**Share of As replaced by P required for a given Debye temperature of GaAs (zinc blende)**

Target: a Debye temperature of 323.91 K for GaAs (zinc blende), within 5.00 K. Variable: share of As replaced by P. Method: PBE in VASP 6.6.1. For this search, runs are limited to 0, 25, 50, 75 and 100 %.

The first run, at 100 %, gives 431.39 K.

Because the starting setting lies at the edge of the range and its result is too high, the remaining settings all lie on one side. Of these, 50 % is run next and yields 370.03 K.

Continuing in the same direction, the next run is at 25 %. It gives 346.56 K.

The last two runs define a straight line that meets the target at about 1 %. At 0 %, the nearest setting available, the result is 323.83 K.

This meets the target of 323.91 K within the tolerance, and the search is complete after four runs.